## Searching crystals of three elements for a target formation energy

Which of 12 crystals of three elements has a formation energy of −1.76 eV/atom, within 0.09 eV/atom? The formation energy is determined for one candidate at a time with GPAW 26.7.0 using PBE.

The table below lists the mean nearest-neighbour distance of each candidate, taken from earlier calculations.

| candidate | mean nearest-neighbour distance (Å) |
|---|---|
| NbMnP2 (P-3m1) | 2.3986 |
| HfMnF6 (Fm-3m) | 2.0354 |
| GaAlN2 (P-4m2) | 1.9317 |
| Cs2HgO2 (I4/mmm) | 2.3626 |
| MgZnSe2 (P6_3mc) | 2.5093 |
| YCo6Ge6 (P6/mmm) | 2.4682 |
| Si3Ge2Sn (Imm2) | 2.4621 |
| Zr5HfN6 (C2/m) | 2.2739 |
| TiSnO4 (Pmn2_1) | 2.0086 |
| MnAl2W (P4/mmm) | 2.7369 |
| LaAgO2 (R-3m) | 2.1519 |
| Fe2Ni9Pt (P4/mmm) | 2.4957 |

The choice of candidates was guided by earlier results for crystals of three elements, in which a larger mean nearest-neighbour distance is mostly accompanied by a higher formation energy.

Fe2Ni9Pt is taken as the first candidate and yields −0.08 eV/atom. Too high a result leads next to LaAgO2, whose mean nearest-neighbour distance of 2.1519 Å is smaller, and the calculation gives −2.19 eV/atom. On a linear estimate from the two latest results, the target corresponds to a mean nearest-neighbour distance of roughly 2.2220 Å, so Zr5HfN6 (2.2739 Å), the closest of those left, is calculated next and yields −1.76 eV/atom. This value matches the target of −1.76 eV/atom within the tolerance, so this crystal is the one sought.